Adjusting pressure to reach a target minimum direct gap in ZrHf3O8 (R-3m)

To find the pressure at which ZrHf3O8 (R-3m) has a minimum direct gap of 4.25 eV within 0.01 eV, runs at several settings are calculated with r2SCAN in VASP. Calculations are available only at 0, 5, 10 and 15 GPa.

The search begins at 10 GPa, which gives 4.32 eV. That is too high. To find out which way the value moves, a second run is made at 15 GPa, and it gives 4.37 eV. The last two runs, joined by a straight line, point to about 3.0 GPa. The nearest setting on offer is 5 GPa. It gives 4.26 eV. That is close enough to the target of 4.25 eV, and the search stops here.